Calculations with MACE-MPA-0, performed in MACE 0.3.16, are used to determine the strain along [010] under uniaxial stress at which CdSnO3 (C2/m) attains a volume per atom of 14.01 Å³, within 0.02 Å³. The setting can take only the values -2.4, -1.2, 0, +1.2 and +2.4 %, and no others are available for calculation.

The first run, at -2.4 %, gives 13.93 Å³. At this stage the result was too low. It is known that stretching a crystal usually gives it more volume. Accordingly, the search moved to 0 %, where the calculated value was 14.08 Å³. Drawing a straight line through the two latest results gives about -1.1 % for the target. The run is made at -1.2 %, the nearest available setting, and yields 14.01 Å³. As this is within the tolerance of the target value, no further runs were made. The search required three runs.